The aim is to find, among 12 films with (11-20) faces, a crystal with an ionisation energy of 6.4 eV within 0.1 eV. Candidates are calculated one after another with PW91 in GPAW. The crystal structures had been relaxed with PBEsol before these calculations.

Earlier calculations give the band gap for every candidate, as shown in the table.

| candidate | crystal structure | film | band gap (eV) |
|---|---|---|---|
| Si2GeC(11-20) | R3m | 3.5 Å | 0.850 |
| Al2AsP(11-20) | R3m | 5.9 Å | 0.309 |
| AlGaInSb3(11-20) | P3m1 | 4.4 Å | 1.160 |
| Ga2AsP(11-20) | R3m | 5.9 Å | 0.307 |
| AlGaO3(11-20) | R-3 | 9.8 Å | 2.271 |
| Ga2InAs2P(11-20) | P3m1 | 4.0 Å | 1.701 |
| In3As2P(11-20) | P3m1 | 8.5 Å | 0.992 |
| BaCaF4(11-20) | R-3m | 10.3 Å | 5.376 |
| GeTe(11-20) | R3m | 6.2 Å | 0.457 |
| Zn2SeS(11-20) | R3m | 7.8 Å | 2.212 |
| SrCaF4(11-20) | R-3m | 7.9 Å | 5.570 |
| CdS(11-20) | wurtzite | 10.3 Å | 1.763 |

Earlier results for films with (11-20) faces show that those with a larger band gap mostly have a higher ionisation energy. This guides the choice of candidates.

1. Calculating In3As2P(11-20) first gives an ionisation energy of 5.0 eV.
2. The value falls short of the target, so the next choice is BaCaF4(11-20), whose band gap is larger at 5.376 eV. Its result is 6.4 eV.

The result is close enough to 6.4 eV, so this crystal is the one the search was looking for.